**Target uniaxial stress for Ge2Se3S (C2): a search over the strain along [001] under uniaxial stress**

To find the strain along [001] under uniaxial stress for which the uniaxial stress of Ge2Se3S (C2) is −0.33 GPa (within 0.04 GPa), I ran a series of r2SCAN calculations in the unnamed code. Only -1.6, -0.8, +0.8 and +1.6 % can be used as settings.

At +0.8 %, the first calculation yields 0.19 GPa. At this point the result was too high. It is known that more stretching needs more tensile stress, so the next run used −1.6 % and gave −0.36 GPa.

This is within the tolerance of the target, so I stopped the search here. Interpolated between the calculated points, the setting for exactly −0.33 GPa is roughly −1.469 %.